# Finding the biaxial strain in its plane that gives InTe (single layer) a chosen mean nearest-neighbour distance

This section asks what biaxial strain in its plane brings the mean nearest-neighbour distance of InTe (single layer) to 2.8081 Å. A tolerance of 0.0006 Å applies, and the calculations use PBEsol in GPAW 26.7.0. Calculations are available only at 0, +0.5, +1 and +2 %.

The first setting tried is 0 %. It gives 2.7952 Å.

So far the value is too low. The relevant fact is that stretching a crystal usually moves its atoms apart. Accordingly, +1 % is tried next. Its result is 2.8016 Å.

The last two runs define a straight line that meets the target at roughly +2.02 %. The setting +2 % lies closest to this. It gives 2.8082 Å.

This result is within the tolerance. No further run is needed.

Table 1 gathers the runs described in this section. Each row corresponds to one run, in the order performed.

| strain (%) | mean nearest-neighbour distance (Å) |
|---|---|
| 0 | 2.7952 |
| 1 | 2.8016 |
| 2 | 2.8082 |